Which of 13 sodium-doped crystals has a maximum gap near the Fermi level of 0.997 eV, within 0.100 eV? The maximum gap near the Fermi level is calculated with r2SCAN in the unnamed code, one candidate at a time.

For each candidate, the distance to the site's neighbours is already known from previous calculations:

```
candidate,crystal structure,defect,mean distance to neighbours (Å)
MgGeO3,R-3,"Na-doped, cell of 40 atoms",2.23
PbTe,rock salt,"Na-doped, cell of 32 atoms",3.26
SrCaTi2O6,I-42m,"Na-doped, cell of 40 atoms",2.67
LiInTe2,I-42d,"Na-doped, cell of 32 atoms",2.97
Ba4Zr3O10,I4/mmm,"Na-doped, cell of 34 atoms",2.92
CaMgZn4As4,P2/m,"Na-doped, cell of 40 atoms",2.98
CdS,zinc blende,"Na-doped, cell of 32 atoms",2.66
CaMoO4,I4_1/a,"Na-doped, cell of 48 atoms",2.51
Mg2PN3,Cmc2_1,"Na-doped, cell of 48 atoms",2.27
ZrO2,P2_1/c,"Na-doped, cell of 24 atoms",2.33
BaTiO3,R3m,"Na-doped, cell of 45 atoms",2.84
CaO2,C2/c,"Na-doped, cell of 54 atoms",2.45
CsCaH3,R-3m,"Na-doped, −1% biaxial strain in the (111) plane, cell of 35 atoms",2.31
```

Within sodium-doped crystals, the maximum gap near the Fermi level has mostly been smaller where the distance to the site's neighbours is larger, according to earlier results. This rule, limited to sodium-doped crystals, steers the choice of candidates. First calculated is Na-doped BaTiO3, and the result is 2.739 eV. That is too high, so the next candidate has a larger distance to the site's neighbours: Na-doped PbTe, with 3.26 Å. It gives 1.026 eV. The search ends with this crystal, after two runs.